# Searching crystals that contain arsenic for a given elastic constant C13

We seek, among 11 crystals that contain arsenic, one with an elastic constant C13 of 128 GPa (tolerance 4 GPa). Candidates are calculated one by one with SevenNet-l3i5 in SevenNet.

From earlier calculations, the volumes per atom of the candidates are as follows.

| candidate | structure | volume per atom (Å³) |
|---|---|---|
| Ga5As2P3 | R3m | 21.9 |
| Al8Sb3AsP4 | R3m | 24.5 |
| Ta2AsP | P-6m2 | 16.9 |
| Au3AsSe3 | R3c | 24.7 |
| In4AsP3 | P3m1 | 27.2 |
| AlGa2In2As5 | R3m | 26.1 |
| YCd4AsO4 | P4/mmm | 17.3 |
| AlBAs2 | R3m | 18.9 |
| Al4AsP3 | R3m | 21.4 |
| Ga7Sb2As5 | R3m | 25.3 |
| AlGa2AsN4 | P-42m | 12.2 |

Among crystals that contain arsenic, a larger volume per atom has mostly gone with a lower elastic constant C13 in earlier results, and we use this to choose.

Starting with Al4AsP3, the calculated elastic constant C13 is 45 GPa.

The result is too low, so a crystal with a smaller volume per atom comes next: AlGa2AsN4, with a volume per atom of 12.2 Å³. It gives 127 GPa.

This crystal therefore meets the requirement, which ends the search.